## Ba2YCu3O8 (P4/mmm): finding the pressure for a given lattice parameter a

Target: a lattice parameter a of 3.8467 Å for Ba2YCu3O8 (P4/mmm), within 0.0030 Å. Variable: pressure. Method: PBEsol in VASP. Only the following settings are available: 0, 2, 4 and 8 GPa.

A first calculation at 8 GPa yields 3.8148 Å. Because pressure usually shortens the lattice parameters and the current value is too low, the next setting to try is 2 GPa. This yields 3.8515 Å. The results at 2 GPa and 8 GPa bracket the target. So 4 GPa is next. Result: 3.8385 Å. No setting reaches 3.8467 Å within the tolerance. The two neighbouring settings 2 GPa and 4 GPa give results on either side of it. Of these, 2 GPa is closer, with 3.8515 Å. Drawing a straight line between the results gives roughly 2.7 GPa.